A step-by-step search among crystals of four elements for a target effective electron mass

Our task is to find a crystal. It should have an effective electron mass of 0.15 mₑ, within 0.03 mₑ. The candidates are 13 crystals of four elements, and we calculate them one by one with AM05 in VASP.

Here is a table of the band gap for all candidates. The values come from earlier calculations.

| candidate | structure | band gap (eV) |
|---|---|---|
| YAlIn2O6 | R3 | 2.4 |
| Ba2ZrTiO6 | P4/mmm | 2.3 |
| LuYAl2O6 | P4/mmm | 2.9 |
| Al4CdAs4S | R3m | 1.5 |
| LiZr2AsO6 | P4/mmm | 0.5 |
| HfSnSO2 | P4/mmm | 0.7 |
| BaSrZr2O6 | Pmm2 | 3.2 |
| Zn4Te2SeS | C2 | 1.0 |
| LaYAl2O6 | Imm2 | 4.1 |
| ScAlGa2O6 | R3 | 3.7 |
| LuScV2O8 | I-4m2 | 2.7 |
| K2Na3Ag3Se4 | Cm | 1.0 |
| GaCuTeS | Cc | 0.6 |

The band gap is a good guide here. For crystals of four elements, earlier results show that a larger band gap mostly means a larger effective electron mass. We choose candidates with this in mind.

The search starts at YAlIn2O6. There the effective electron mass is 0.31 mₑ. This result is too high. So we pick a crystal with a smaller band gap. We choose Al4CdAs4S, whose band gap is 1.5 eV. It gives 0.13 mₑ. So this crystal matches the target of 0.15 mₑ. We can stop the search now.